Matching a wanted minimum direct gap within crystals of space group Pmma

The aim is to find, among 8 crystals of space group Pmma, one whose minimum direct gap comes to 3.3 eV, within 0.1 eV. I ran PBE in CP2K 2026.2 for one candidate at a time. The table below gives the known mean atomic mass of every candidate.

```
candidate	mean atomic mass (u)
KLaZr2O6	46
TiSiO4	23
CaPbO2	70
LaTiNO2	47
LuScAl2O6	37
LaHfNO2	73
LaLuAl2O6	46
LaZrNO2	55
```

The choice of candidates follows earlier results for crystals of space group Pmma: there, those whose mean atomic mass is higher mostly have a minimum direct gap that is smaller.

For the first candidate, LuScAl2O6, I obtained 3.7 eV. The value lies above the target, so I went on to KLaZr2O6, whose mean atomic mass is higher (46 u). It gave 3.4 eV. Since this result is within the tolerance, I stopped here. This is the crystal the search was for.